**Screening films that contain titanium for a given ionisation energy**

Using HSEsol in the unnamed code, calculate the ionisation energy of 8 films that contain titanium one by one until one comes to 7.82 eV within 0.10 eV. Geometries: taken from a prior relaxation with PBEsol.

Previously calculated band gap per candidate:

| candidate | crystal structure | film | band gap (eV) |
|---|---|---|---|
| Hf2Ti2SeO7(100) | – | 12 Å, Se at the surface | 2.26 |
| Ti3S2O4(001) | – | 7 Å, S at the surface | 2.00 |
| Hf2Ti2TeO7(100) | – | 12 Å, Te at the surface | 1.24 |
| Ti3Se2O4(001) | – | 7 Å, Se at the surface | 1.42 |
| ZrTiPb2O6(010) | Amm2 | 4.0 Å | 2.48 |
| TiPtSi(010) | Pnma | 3.8 Å | 0.21 |
| HfTiO4(100) | – | 12 Å, O at the surface | 5.20 |
| TiO2(110) | – | 12 Å, O at the surface | 3.76 |

In earlier results for films that contain titanium, a higher ionisation energy was mostly found together with a larger band gap. This steers the choice. Started with Hf2Ti2TeO7(100). Its ionisation energy comes out at 5.44 eV. The value is too low, so the next pick has a larger band gap. TiO2(110), with 3.76 eV, gives 7.84 eV. Match found: this is the crystal that was looked for. Search closed.